## Adjusting share of Ca replaced by Mg to reach a specified volume per atom in CaS (rock salt)

The aim is to find the share of Ca replaced by Mg at which CaS (rock salt) has a volume per atom of 22.55 Å³, within 0.30 Å³. Each run is a PBEsol calculation in VASP 6.6.1. The available settings are 0, 25, 50, 75 and 100 %, and runs at any other setting are not possible.

Starting at 25 % gives 21.31 Å³.

This is under the target. A second point is needed to see which way to move, so the next run is at 75 %: 18.80 Å³.

The last two results, joined by a straight line, reach the target at about 0 %. At 0 %, the nearest available setting, the result is 22.41 Å³.

This is within the tolerance, and the search ends after three runs.